### The Fermi velocity of WMoN2 (Pmm2) as a function of shear strain between [010] and [100]

The question here: at what shear strain between [010] and [100] does the Fermi velocity of WMoN2 (Pmm2) reach 5.57 ×10⁵ m/s, within 0.02 ×10⁵ m/s? We answer it with LAK calculations in VASP 6.6.1. The structures used here had already been relaxed with PBEsol. Keep in mind that the runs are limited to 0, +2.25, +4.5 and +6.75 %.

The first run, at 0 %, gives 5.77 ×10⁵ m/s.

We started at the edge of the range and landed too high. From here the search can only go one way, so we try +4.5 %. This gives 5.57 ×10⁵ m/s.

That is within the tolerance, so the search ends here after two runs.